## Finding the share of Si replaced by Ge that gives ZrPtSi2 (Pmma) a chosen shear modulus

We want to find the share of Si replaced by Ge at which ZrPtSi2 (Pmma) has a shear modulus of 53.69 GPa, give or take 0.08 GPa. To do so, we run calculations with MACE-MPA-0 in MACE. It helps to keep in mind that the calculations cover just 25, 50, 75 and 100 %, and nothing beyond these settings.

The first run, at 100 %, gives 47.65 GPa. The first run already used a setting at one end of the available range, and its result came out too low. That leaves only settings on one side to try, so the next run uses 75 %. It gives 53.52 GPa.

The direction was right and the step too small. At 50 %, further along, the result is 53.71 GPa. The target of 53.69 GPa has now been reached closely enough, and the search finishes after three runs. Between the calculated points, the exact value of 53.69 GPa would fall at roughly 52.6 %.